To find which of 14 crystals that contain gallium came to an elastic constant C33 of 72.0 GPa, within 10.0 GPa, candidates were calculated singly in Quantum ESPRESSO with PBE. Below, each candidate is listed with its formation energy, taken from earlier calculations.

```
candidate           formation energy (eV/atom)
ScGaIn2O6 (P-6m2)                        -2.06
AlGa2P3 (P3m1)                           -0.50
Ga3As2P (P3m1)                           -0.37
GaInP2 (P-4m2)                           -0.31
Al2GaInSb4 (P-4m2)                       -0.15
GaSb (wurtzite)                          -0.15
YScGaN3 (P3m1)                           -1.14
ScGaO3 (R32)                             -2.60
GaN (wurtzite)                           -0.46
AlGaO3 (R32)                             -2.37
ScGa3O6 (R3)                             -2.18
AlGaInP3 (P3m1)                          -0.40
AlGa2Sb3 (P3m1)                          -0.17
AlGaCu2O4 (P-3m1)                        -1.66
```

The choice of candidates followed earlier results for crystals that contain gallium, in which a higher formation energy mostly came with a lower elastic constant C33.

The calculation for ScGaIn2O6, the starting candidate, gave 238.5 GPa. The value lay above the target, so YScGaN3, with a higher formation energy (-1.14 eV/atom), followed. It gave 359.1 GPa. Contrary to the rule of thumb, YScGaN3 gave a value further from the target. The formation energy alone did not decide the outcome. A candidate with a higher formation energy was needed because the result was too high. Al2GaInSb4, with -0.15 eV/atom, gave 68.9 GPa. With this result the crystal sought was found, and no further candidates were calculated.